Searching crystals that contain aluminium for a given effective electron mass

We want to find, among 11 crystals that contain aluminium, a crystal with an effective electron mass of 0.115 mₑ, allowing 0.010 mₑ either way. The effective electron mass is calculated one candidate after another with PBEsol+D3(BJ) in GPAW 26.7.0. Before these calculations, the structures were relaxed with PBEsol, a different method. The table below lists, for each candidate, the band gap obtained in earlier calculations.

```
candidate        structure  band gap (eV)
AlGa2InS6               R3            1.0
AlP            zinc blende            1.5
GaAlN2                  Cm            3.0
Al2In3As4P              Cm            0.6
AlGa2In2As4P            Cm            0.5
InAlN2                P3m1            0.9
AlGaIn2S6            P-6m2            0.3
AlGa2In2As3P2           Cm            0.6
AlN               wurtzite            4.1
AlGa4InAs6              Cm            0.5
AlGaIn2S6               R3            0.9
```

Among crystals that contain aluminium, earlier results show that a larger band gap mostly goes with a larger effective electron mass. This trend helps us decide which candidate to try next.

Beginning with AlGa4InAs6, we find 0.035 mₑ.

This is too low, so we turn to a crystal with a larger band gap: AlP, whose band gap is 1.5 eV. It gives 0.310 mₑ.

Since the result is too high, we choose Al2In3As4P, whose band gap of 0.6 eV is smaller. The calculation gives 0.050 mₑ.

Since the result is too low, we choose AlGa2InS6, whose band gap of 1.0 eV is larger. The calculation gives 0.109 mₑ.

This crystal is therefore the one we were looking for.